**Finding the share of Cd replaced by Zn at which CdTe (zinc blende) reaches a target volume per atom**

The task is to tune the share of Cd replaced by Zn for CdTe (zinc blende) until its volume per atom is 32.5 Å³, give or take 0.3 Å³. Each run is an LDA calculation in VASP. The available settings are 0, 25, 50, 75 and 100 %. No other values can be run.

The search begins at 100 %, where the value is 27.1 Å³. As the first run was made at an end of the range and fell short, there is just one direction left to explore. Trying 50 % gives 30.0 Å³. Draw a straight line through the last two points. It hits the target near 7 %. The next run is at 0 % and gives 33.1 Å³. The results at 0 % and 50 % bracket the target. We try 25 %, which lies between them. The value is 31.5 Å³. The search ends without a match. The target of 32.5 Å³ falls between the results for 0 % and 25 %. These are neighbouring settings, but both miss the tolerance. We report 0 %, which gives 33.1 Å³. Linear interpolation puts the target near 9 %.